## A target density of states near the Fermi level among films with (010) faces that contain silicon

Goal: a density of states near the Fermi level of 0.45 states/eV per atom (tolerance 0.01 states/eV per atom) among 12 films with (010) faces that contain silicon. Method: r2SCAN in the unnamed code, one candidate per run.

For each candidate, the mean nearest-neighbour distance from earlier calculations is as follows.

```json
[
  {"candidate": "NiPt5SiGe3(010)", "crystal structure": "Amm2", "film": "6.9 Å", "mean nearest-neighbour distance (Å)": 2.406},
  {"candidate": "Si7C(010)", "crystal structure": "Cm", "film": "9.1 Å", "mean nearest-neighbour distance (Å)": 2.099},
  {"candidate": "TiWSi2(010)", "crystal structure": "–", "film": "8 Å, W at the surface", "mean nearest-neighbour distance (Å)": 2.635},
  {"candidate": "ZrTiSi2(010)", "crystal structure": "Pmc2_1", "film": "15.4 Å", "mean nearest-neighbour distance (Å)": 2.522},
  {"candidate": "CoNi2RuSi4(010)", "crystal structure": "–", "film": "12 Å, Ru at the surface", "mean nearest-neighbour distance (Å)": 2.262},
  {"candidate": "TiVSi4(010)", "crystal structure": "Amm2", "film": "6.9 Å", "mean nearest-neighbour distance (Å)": 2.437},
  {"candidate": "WSiGe(010)", "crystal structure": "Pmmn", "film": "8.1 Å", "mean nearest-neighbour distance (Å)": 2.578},
  {"candidate": "TiNbSi4(010)", "crystal structure": "Amm2", "film": "3.5 Å", "mean nearest-neighbour distance (Å)": 2.432},
  {"candidate": "MgSi(010)", "crystal structure": "P-1", "film": "5.8 Å", "mean nearest-neighbour distance (Å)": 2.551},
  {"candidate": "NiPdSi2(010)", "crystal structure": "Pmc2_1", "film": "5.9 Å", "mean nearest-neighbour distance (Å)": 2.328},
  {"candidate": "Ba3Al2Si2(010)", "crystal structure": "–", "film": "10 Å, Ba at the surface", "mean nearest-neighbour distance (Å)": 2.881},
  {"candidate": "NiPdSiGe(010)", "crystal structure": "Pmc2_1", "film": "11.9 Å", "mean nearest-neighbour distance (Å)": 2.352}
]
```

To choose among the candidates, I rely on earlier results for films with (010) faces that contain silicon, which show that those with a larger mean nearest-neighbour distance mostly have a higher density of states near the Fermi level.

I started with Si7C(010) and obtained 0.23 states/eV per atom. The result is below the target. Next came NiPt5SiGe3(010), with a larger mean nearest-neighbour distance of 2.406 Å, which gave 0.45 states/eV per atom. For NiPt5SiGe3(010) I obtained 0.45 states/eV per atom, which meets the target. In total I needed two runs.